# Finding the strain along [100] under uniaxial stress that gives GaInN2 (Cm) the wanted density

At what strain along [100] under uniaxial stress does the density of GaInN2 (Cm) come to 6.308 g/cm³, within 0.005 g/cm³? This is settled by calculations with CP2K using PBE. Only the settings -1.6, -0.8, 0, +0.8 and +1.6 % are accessible to the calculations, which restricts the comparison to these points.

The opening run is made at +0.8 % and returns 6.286 g/cm³. The result so far was too low, and since stretching a crystal usually lowers its density, the next run used -0.8 %, which gave 6.332 g/cm³. A linear estimate based on the two latest runs gives roughly +0.03 %, and the calculation at the closest available setting, 0 %, returns 6.309 g/cm³. Since this meets the target of 6.308 g/cm³ within the tolerance, the search ended here, having required three runs in all.